## Finding the right biaxial strain in the (0001) plane for a target density in HgTe (P3_221)

Using PBE in the unnamed code, I looked for the biaxial strain in the (0001) plane at which the density of HgTe (P3_221) equals 8.00 g/cm³ to within 0.01 g/cm³. Only the following settings could be computed: -0.5, 0, +0.5 and +1 %.

My first run, at 0 %, gives 8.06 g/cm³. So far the value was too high. It is well established that stretching a crystal usually lowers its density, so the next setting to try was +1 %, and it gave 7.93 g/cm³. Drawing a straight line through the last two results, I expect the target near +0.46 %. I ran the closest available setting, +0.5 %, and got 8.00 g/cm³. This falls within the tolerance, and I stopped there.